Screening crystals of space group P6/mmm by density

Among 10 crystals of space group P6/mmm, we look for one with a density of 4.8 g/cm³ within 0.4 g/cm³, calculating the density with PBE in VASP for one candidate at a time.

For all candidates, the mean atomic mass is known in advance, as the following table shows.

```
candidate	mean atomic mass (u)
Ir3RuB2	117
TiB2H2	14
Mg3S2	27
Cu4O	54
TiW3	150
Sr2Ta	119
ScCr2	50
B5C	11
ErBe	88
Li2AlO	14
```

Earlier results for crystals of space group P6/mmm show that those with a higher mean atomic mass mostly have a higher density. This guides the choice of candidates.

1. The search starts at Sr2Ta, whose density is 6.4 g/cm³.
2. We continue with ErBe, whose mean atomic mass is lower at 88 u, because the last result is too high. This yields 6.5 g/cm³.
3. Contrary to the rule of thumb, ErBe takes the result further from the target, which shows that the mean atomic mass is not all that counts. To bring the result down, we take a crystal with a lower mean atomic mass, namely Cu4O at 54 u. Its result is 5.8 g/cm³.
4. The result is too high. A lower mean atomic mass points to ScCr2, with 50 u, and the calculation gives 4.9 g/cm³.

This crystal is the one the search looks for, so it ends here.